Out of 13 crystals that contain selenium, the goal is one with a minimum direct gap of 1.72 eV, within 0.10 eV. Candidates are calculated one after another with RPBE in SIESTA. Here are the candidates with their mean atomic mass, which is known beforehand.

```
candidate       structure  mean atomic mass (u)
Mg4Se3S               R3m                  45.8
Mg2PbSe3            P-3m1                  82.1
MgHgTeSe              R3m                 107.9
BeCd3Se2S2           P3m1                  71.0
PbSe          zinc blende                 143.1
Mg2SeS              P-4m2                  39.9
SnPb4Se5           I4/mmm                 134.2
Zn2CdHgSe4           P3m1                  95.0
MgCdSeS              P3m1                  61.9
Zn2SeS              P-4m2                  60.4
Mg2ZnCd3Se5S         P3m1                  73.2
Mg4TeSe3              R3m                  57.7
ZnCd3Se2S2           P3m1                  78.1
```

Looking at earlier results for crystals that contain selenium, the ones with a higher mean atomic mass mostly show a smaller minimum direct gap, so the mean atomic mass serves as a guide in the choice.

Starting with ZnCd3Se2S2, the result is 0.95 eV. Too low. A lower mean atomic mass should help, so Mg4Se3S is next, with a mean atomic mass of 45.8 u, and it gives 2.65 eV. A straight line through the last two results puts the target at a mean atomic mass of about 63.5 u. Of the remaining candidates, MgCdSeS comes nearest (61.9 u), and it gives 1.46 eV. Drawing a straight line through the last two points, the target sits near a mean atomic mass of 58.4 u. The closest remaining crystal is Mg4TeSe3, at 57.7 u, which gives 1.69 eV. So this crystal is the one, found after four runs.